Goal: among 13 crystals of space group P4/mmm, find one with a minimum optical phonon frequency of 59.00 cm⁻¹ (tolerance 6.00 cm⁻¹). Each candidate is calculated separately in Quantum ESPRESSO at the PBEsol level. Listed here: bulk modulus for every candidate, taken from earlier calculations.

| candidate | bulk modulus (GPa) |
|---|---|
| ZrTaC2 | 289.49 |
| NaAgCl2 | 40.71 |
| HfVGe2 | 118.81 |
| TaNbNi2 | 217.88 |
| TiAl2Co | 147.18 |
| PtWMo2 | 301.08 |
| NbRh | 244.67 |
| NbRhIr2 | 325.61 |
| WMo3 | 293.19 |
| Ba2SeS | 43.19 |
| BaSrF4 | 66.35 |
| VPt | 272.13 |
| VWSi4 | 209.24 |

Earlier results for crystals of space group P4/mmm show that those with a higher bulk modulus mostly have a higher minimum optical phonon frequency. This guides the choice.

1. For VWSi4, taken first, the minimum optical phonon frequency is 194.45 cm⁻¹.
2. Since the value is too high, a crystal with a lower bulk modulus is chosen next. This is NaAgCl2, with 40.71 GPa, and it gives 49.63 cm⁻¹.
3. A straight line through the last two results puts the target at a bulk modulus of about 51.61 GPa. Nearest among those left is Ba2SeS (43.19 GPa), which gives 56.39 cm⁻¹.

That matches. Search done after three runs.